# Screening films that contain arsenic by electron affinity

Here the search runs over crystals, not settings: 12 films that contain arsenic, each calculated in turn with r2SCAN in the unnamed code, until one has an electron affinity of 4.21 eV within 0.04 eV. Before these calculations, the structures had been relaxed with a different method, PBEsol.

Here is the band gap of each candidate, as found in earlier calculations.

```
candidate           crystal structure                    film  band gap (eV)
Al3Ga2SbAs4(11-20)                R3m                   8.1 Å          1.169
In2SbAs(11-20)                    R3m                  11.1 Å          0.758
AlInAs2(11-20)                    R3m                   6.2 Å          0.622
Al5As2P3(100)                    Imm2                   7.9 Å          1.630
AlGa4InAs2P4(010)                  Cm                  17.8 Å          1.061
GaIn2As3(11-20)                  P3m1                   6.3 Å          0.602
AlGaInAs3(110)                 C222_1                  11.0 Å          0.461
AsP(11-20)                          –  9 Å, As at the surface          0.311
In5As3N2(11-20)                   R3m                   4.0 Å          1.703
GaAlAs2(11-20)                    R3m                  18.0 Å          1.192
Ga3SbAsP(11-20)                  P3m1                   6.1 Å          0.396
Al3InAs4(010)                      Cm                   8.2 Å          1.929
```

For films that contain arsenic, earlier results suggest that the electron affinity is mostly smaller when the band gap is larger. We let this guide the search.

First comes Ga3SbAsP(11-20): 4.79 eV. Too high. We pick a crystal with a larger band gap, GaAlAs2(11-20) (1.192 eV), and get 4.19 eV. That is close enough to the target of 4.21 eV, so this crystal is the answer.